Calculations with PBEsol in Quantum ESPRESSO are run on 10 crystals of space group P6_222, one after the other, until one has a minimum direct gap of 4.29 eV within 0.20 eV. Earlier calculations provide the formation energy for all candidates. They are listed here.

| candidate | formation energy (eV/atom) |
|---|---|
| SiS2 | −0.4180 |
| CO2 | −0.7268 |
| SiO2 | −2.8691 |
| MoSn2 | 0.1007 |
| CdF2 | −1.8937 |
| GeO2 | −1.6069 |
| CaSeO4 | −1.7141 |
| CrSi2 | −0.4667 |
| BeF2 | −3.2585 |
| CaSO4 | −2.3160 |

Earlier data on crystals of space group P6_222 show a trend. A higher formation energy mostly comes with a smaller minimum direct gap. We start with SiS2, which gives 1.98 eV. Too low. Next is GeO2, whose formation energy is lower at −1.6069 eV/atom. The result is 3.29 eV. Drawing a straight line through the last two results gives a formation energy near −2.5145 eV/atom. Next is CaSO4, with −2.3160 eV/atom. It gives 5.90 eV. Linear estimate: a formation energy of about −1.8786 eV/atom. Nearest candidate left: CdF2, with −1.8937 eV/atom. Result: 3.70 eV. The search stopped after four runs. According to the results and the search rule, the wanted formation energy lies between −2.3160 eV/atom and −1.8937 eV/atom. No untried candidate has a formation energy in this range. The closest result was 3.70 eV, for CdF2.